The question is at which biaxial strain in the (10-10) plane the volume per atom of Al2GaIn2P5 (R3m) reaches 22.03 Å³, within 0.03 Å³. Calculations with PET-MAD-S 1.6+D3(BJ) in UPET answer it. Runs are available only at -1, -0.5, 0, +0.5 and +1 %.

The search starts at +0.5 %. The result is 22.31 Å³. The last result was too high. The next setting was chosen on the side indicated by a known effect. That effect is that stretching a crystal usually gives it more volume. With 0 %, the value is 22.17 Å³. A straight line through the last two runs reaches the target at about -0.50 %. The nearest available setting is -0.5 %. It gives 22.03 Å³. This value lies close enough to the target of 22.03 Å³. The search is complete.